### Finding the isotropic strain that gives TiC (rock salt) a chosen shortest interatomic distance

The aim is to find the isotropic strain at which TiC (rock salt) has a shortest interatomic distance of 2.254 Å, within 0.010 Å. The runs were made with PBEsol in the unnamed code. Only the settings -5.76, -4.94, -1.24, 0, +1.33, +1.45 and +5.04 % are available for runs.

A first run is made at 0 %. It gives 2.147 Å. Here the value is too low, and stretching the lattice lengthens the bonds. This points to +1.45 % as the next setting, which yields 2.178 Å. Drawing a straight line through the two latest points puts the target at roughly +5.00 %. At +5.04 %, the nearest available setting, the result is 2.255 Å. This is close enough to the target to fall within the tolerance, and the search finishes with three runs.